The search covers 11 crystals that contain nitrogen. The goal is a density of 16.20 g/cm³, within 0.30 g/cm³. Each candidate is calculated in turn with PBEsol+SOC in VASP.

For all candidates the mean atomic mass is known in advance.

| candidate | structure | mean atomic mass (u) |
|---|---|---|
| WN | WC type | 99 |
| ZrMoN2 | P-3m1 | 54 |
| LaN | rock salt | 76 |
| TiMoN2 | P-3m1 | 43 |
| ZrHfN2 | P4/mmm | 74 |
| HfN | rock salt | 96 |
| ZrN | rock salt | 53 |
| Mo2AsN | P-6m2 | 70 |
| WN2 | P6_3/mmc | 71 |
| NbN | WC type | 53 |
| HfMoN2 | P-3m1 | 76 |

For crystals that contain nitrogen, earlier results link mean atomic mass and density. A higher mean atomic mass usually comes with a higher density. The next candidate is chosen on this basis.

The first calculation, for Mo2AsN, gives 9.24 g/cm³. The result is below the target, so a crystal with a higher mean atomic mass comes next. This is WN, with 99 u. Its result is 16.35 g/cm³. This crystal matches the target. The search ends after two runs.